This search looks for a crystal with a defect formation energy of 3.7 eV, within 0.3 eV, among 10 point defects in crystals that contain zinc. The defect formation energy is calculated with MACE-MPA-0+D3(BJ) in MACE 0.3.16, one candidate at a time.

Each candidate has an outward shift of the neighbours from earlier calculations. These values are collected in the following table.

\begin{tabular}{lrrr}
\hline
candidate & crystal structure & defect & mean outward shift of neighbours (Å) \\
\hline
Mg2ZnCdTe4 & P1 & Zn vacancy (site 1 of 2), cell of 31 atoms & -0.1 \\
Zn2CdO3 & Cmc2\_1 & O vacancy (site 2 of 3), cell of 23 atoms & -0.2 \\
Mg6ZnCdO8 & P2/m & Mg vacancy (site 4 of 4), cell of 31 atoms & 0.1 \\
MgZnCdO3 & P3m1 & Zn vacancy, cell of 23 atoms & 0.1 \\
ZnGeN2 & R3m & Zn vacancy, −0.8\% biaxial strain in the (0001) plane, cell of 27 atoms & 0.0 \\
Mg3ZnO4 & Pm-3m & Mg vacancy, cell of 31 atoms & 0.1 \\
LaZnPO & P4/nmm & O vacancy, −2.4\% biaxial strain in the (001) plane, cell of 31 atoms & 0.1 \\
Zn2GeSnO6 & R3 & Sn vacancy, cell of 39 atoms & 0.1 \\
MgZnSiO4 & Imma & Si vacancy, cell of 27 atoms & 0.3 \\
Zn3HgTe2Se2 & Pmm2 & Te vacancy (next to 2 Hg and 2 Zn), cell of 31 atoms & -0.3 \\
\hline
\end{tabular}

In earlier results for point defects in crystals that contain zinc, the outward shift of the neighbours and the defect formation energy mostly rise together. Candidates with a larger outward shift of the neighbours are therefore expected to have a higher defect formation energy. This guides the choice. Candidate one is the O vacancy in LaZnPO. It yields 5.8 eV. The result lies above the target. The search moves to a smaller outward shift of the neighbours. The next candidate is the Zn vacancy in Mg2ZnCdTe4, with -0.1 Å. It yields 1.8 eV. A linear estimate from the last two results points to an outward shift of the neighbours of about 0.0 Å. The closest remaining candidate is the Zn vacancy in ZnGeN2, with 0.0 Å. Its result is 3.9 eV. This crystal is the one that was looked for. The search ends here.